## Bi2SeO2 (I4/mmm): finding the shear strain between [001] and [110] that gives a chosen mean nearest-neighbour distance

The question here is at which shear strain between [001] and [110] the mean nearest-neighbour distance of Bi2SeO2 (I4/mmm) reaches 2.490 Å, within 0.002 Å. We answer it with PBEsol calculations in the unnamed plane-wave code. We were able to run the calculations at 0, +1.5, +3 and +4.5 %, and at no other settings.

We begin at +4.5 %, which yields 2.463 Å.

The starting setting was at one end of the range, and the value it produced is too low. This leaves only settings on one side to try. We therefore continue with +3 %, which yields 2.476 Å.

A straight line through the last two runs reaches the target at about +1.4 %. The nearest available setting is +1.5 %, which gives 2.489 Å.

The result is close enough to the target of 2.490 Å, and the search stops after three runs.